Calculations with PBE in VASP are used to find which of 11 films that contain gallium has a work function of 4.29 eV. Candidates are taken one by one, and a deviation of up to 0.03 eV is accepted.

For each candidate, the mean nearest-neighbour distance is already known from previous calculations. The table lists these values.

| candidate | crystal structure | film | mean nearest-neighbour distance (Å) |
|---|---|---|---|
| GaCu6Sn(0001) | – | 9 Å, Ga at the surface | 2.62 |
| GaNi2As(010) | Pmc2_1 | 17.4 Å | 2.35 |
| GaInSb2(010) | Cm | 5.8 Å | 2.94 |
| GaAlN2(11-20) | R-3m | 4.4 Å | 2.03 |
| Ga2Ni3Sb2(110) | C2/m | 3.6 Å | 2.37 |
| GaInN2(10-10) | R-3m | 4.6 Å | 1.99 |
| Na2GaFe2As(100) | – | 8 Å, Ga at the surface | 2.54 |
| Zn3Ga2(10-10) | – | 12 Å, Ga at the surface | 2.66 |
| Ga3Ni2(0001) | P-3m1 | 9.8 Å | 2.45 |
| GaCo2As(001) | P2_1 | 14.2 Å | 2.35 |
| Sc4GaIn(11-20) | P-6m2 | 7.4 Å | 2.93 |

Previous results for films that contain gallium suggest a link: a larger mean nearest-neighbour distance mostly comes with a smaller work function. The choice of candidates follows this.

The search starts with GaInN2(10-10), which gives 4.92 eV. The result is above the target. A crystal with a larger mean nearest-neighbour distance is next, Ga3Ni2(0001) at 2.45 Å, and it gives 4.28 eV. That matches the target of 4.29 eV, so this is the crystal sought. The search stops here.